### Finding the biaxial strain in the (0001) plane that gives MnCd4S5 (R3m) the required mean nearest-neighbour distance

The question is at which biaxial strain in the (0001) plane the mean nearest-neighbour distance of MnCd4S5 (R3m) reaches 2.482 Å, within 0.001 Å. We answer it with WC calculations in SIESTA. Keep in mind that the calculations are available at -3, -2, -1 and 0 % and at no other settings.

A first calculation at −2 % returns 2.475 Å. At this point the result is too low. It is known that stretching a crystal usually moves its atoms apart. Following that, the next run uses −1 %, and the value there is 2.483 Å. This is acceptably close to the target of 2.482 Å, so the search is complete. By interpolation between the runs, the value would hit 2.482 Å exactly at roughly −1.12 %.